**ZrAl2PbO6 (P4/mmm): lattice parameter a against pressure**

ZrAl2PbO6 (P4/mmm): vary pressure until the lattice parameter a is 3.68 Å (tolerance 0.01 Å). Calculated with PBE using VASP 6.6.1. Runs are available only at 0, 4, 8, 12 and 16 GPa.

At 12 GPa: 3.66 Å.

Because pressure usually shortens the lattice parameters, a value that is too low calls for a step toward 8 GPa. Run at 8 GPa: 3.68 Å. The result is close enough to 3.68 Å. Search ends.